This entry searches 11 point defects in crystals that contain arsenic for a defect formation energy of 3.41 eV within 0.10 eV. Each candidate is calculated in turn with PBEsol in GPAW.

For each candidate, the maximum shift of a host atom is known from earlier calculations:

| candidate | crystal structure | defect | max. shift of a host atom (Å) |
|---|---|---|---|
| Al2AsP | R3m | Al-on-P antisite, +4.5% biaxial strain in the (0001) plane, cell of 28 atoms | 0.24 |
| AlGaSbAs | R3m | Al vacancy, cell of 27 atoms | 0.45 |
| YScTa2Ga4As4 | C222 | As vacancy (14-fold site), cell of 23 atoms | 0.41 |
| Cd2AsI | R3m | Cd vacancy (4-fold site), cell of 27 atoms | 0.21 |
| B12AsP | R3m | B vacancy (site 3 of 4), cell of 55 atoms | 0.26 |
| Ga5SbAs4 | Cm | Sb-on-As antisite (site 2 of 4), cell of 30 atoms | 0.14 |
| AlGa2As3 | Cm | Ga-on-Al antisite (site 1 of 2), cell of 24 atoms | 0.01 |
| Al5As3P2 | Cm | P vacancy (site 1 of 2), cell of 29 atoms | 0.55 |
| Ga6SbAs5 | Cm | Sb-on-As antisite (site 3 of 5), cell of 24 atoms | 0.13 |
| Ga2SbAs | P-4m2 | As vacancy, +2.4% biaxial strain in the (001) plane, cell of 31 atoms | 0.60 |
| AlAs | wurtzite | Li interstitial, cell of 49 atoms | 0.13 |

Earlier results for point defects in crystals that contain arsenic show that those with a larger maximum shift of a host atom mostly have a higher defect formation energy. This trend guides the choice of candidates, and it applies only to point defects in crystals that contain arsenic.

The B vacancy in B12AsP comes first and gives 5.05 eV. Too high: the search moves to a smaller maximum shift of a host atom, choosing the Sb-on-As antisite in Ga6SbAs5 (0.13 Å). The result is 0.46 eV. Drawing a straight line through the last two results gives a maximum shift of a host atom near 0.21 Å. The Cd vacancy in Cd2AsI, with 0.21 Å, is the closest left and gives 0.82 eV. Too low: the search moves to a larger maximum shift of a host atom, choosing the Al-on-P antisite in Al2AsP (0.24 Å). The result is 3.40 eV. With this result the crystal meets the target of 3.41 eV, after four runs in all.